### Search among crystals that contain selenium for a target volume per atom

Which of 10 crystals that contain selenium has a volume per atom of 22.7 Å³ within 0.5 Å³? Candidates are calculated one after the other with PBE in VASP 6.6.1. For all candidates the mean atomic mass is available in advance:

```
candidate           structure  mean atomic mass (u)
WMoSe3       cubic perovskite                 103.3
WSe3                ReO3 type                 105.2
CdHg3Se4                 Amm2                 128.8
B6Se                     R-3m                  20.5
Si3Bi2TeSe2                Cm                  98.5
AsSe2                    R-3m                  77.6
ZnSeS                    Pmmm                  58.8
Sn4Se3                 P4/nmm                 101.7
ZnBe3Se4                I-43m                  51.0
TiTe3Se                 Pm-3m                 101.9
```

The selection uses a trend from earlier results for crystals that contain selenium: where the mean atomic mass is higher, the volume per atom is mostly larger.

1. The first candidate is Si3Bi2TeSe2. Its volume per atom comes out as 25.3 Å³.
2. Since the value is above the target, AsSe2 is chosen next for its lower mean atomic mass of 77.6 u. It yields 24.5 Å³.
3. From a straight line through the two most recent results, the target lies at a mean atomic mass of about 30.6 u. The next run is therefore B6Se (mean atomic mass 20.5 u), giving 12.4 Å³.
4. The linear estimate is a mean atomic mass of about 69.1 u. Among the candidates not yet calculated, ZnSeS is closest with 58.8 u. It gives 22.8 Å³.

This is the required crystal. The search is complete after four runs.